To establish the biaxial strain in the (001) plane at which the in-plane stress of RuO2 (rutile) equaled 2.858 GPa to within 0.700 GPa, a series of GFN1-xTB calculations was run in tblite. Only the settings -2.4, -1.2, +1.2 and +2.4 % were available for the calculations.

The first run, at −2.4 %, gave −7.993 GPa.

The result was too low, so the next setting was taken on the side indicated by the relation that more stretching needs more tensile stress. +1.2 % was then calculated, giving 3.319 GPa.

This value fell within the tolerance, so the search was concluded after two runs.

Interpolated between the runs, the value of 2.858 GPa corresponded to a setting of about +1.05 %.